## Finding a chosen minimum direct gap among crystals that contain zinc

Target: a minimum direct gap of 1.173 eV, within 0.100 eV, for one of 12 crystals that contain zinc. Calculations are done one at a time with HSE06@PBE in GPAW 26.7.0. Geometries come from an earlier relaxation with PBE. The mean atomic mass, already known, is listed for each candidate:

```
candidate   structure  mean atomic mass (u)
Cs2ZnPbBr6       I4/m                 101.8
Zn2BrN           Pnma                  56.2
Mg3ZnSe4           Cm                  56.8
ZnSn2O5          Cmcm                  47.8
Ba2ZnHgO4          P2                  75.6
Zn2CdTeS2        Imm2                  72.5
Cs2Zn3TeN2     P6/mmm                  77.2
ZnCdHgTe3        Imm2                 126.9
Zn4TeSe3           Cm                  78.3
Mg6ZnCdSe8       C2/m                  59.7
MgZnO2           Cmmm                  30.4
ZnPb2SeS2        P3m1                 103.8
```

Earlier results for crystals that contain zinc show that those with a higher mean atomic mass mostly have a smaller minimum direct gap. This guides the choice.

First candidate: ZnSn2O5, with a minimum direct gap of 2.709 eV. Since the value is too high, a crystal with a higher mean atomic mass is chosen next. This is Zn4TeSe3, with 78.3 u, and it gives 1.661 eV. On a linear estimate, the required mean atomic mass is about 92.5 u. The nearest remaining crystal, Cs2ZnPbBr6 with 101.8 u, gives 3.401 eV. Contrary to the guide, Cs2ZnPbBr6 gives a result further from the target. The search goes on with the mean atomic mass as a rough pointer only. To bring the value down, ZnCdHgTe3 is chosen (mean atomic mass 126.9 u, higher). Result: 0.846 eV. To bring the value up, ZnPb2SeS2 is chosen (mean atomic mass 103.8 u, lower). Result: 1.204 eV. Close enough to 1.173 eV, so this crystal is the answer. Stopped after five runs.